Which pressure gives Ba2NbBiO6 (P4/mmm) a change in volume per atom of -4.44 %, within 0.20 %? Runs with PBE in Quantum ESPRESSO are used to find it. Runs are available only at 1.5, 3, 4.5 and 6 GPa.

The search starts at 1.5 GPa. The result is -1.27 %. The starting setting was the most extreme one available. Its value exceeded the target. Settings on the far side do not exist, so the search moved the other way. With 4.5 GPa, the value is -3.48 %.

A linear estimate from the last two runs puts the target near 5.8 GPa. The closest setting is 6 GPa, which gives -4.47 %. The target of -4.44 % is reached within the tolerance. The search ends here after three runs.

The following table gives every run from the text above. The rows follow the order of the runs.

```
pressure (GPa)  change in volume (%)
1.5                            -1.27
4.5                            -3.48
6                              -4.47
```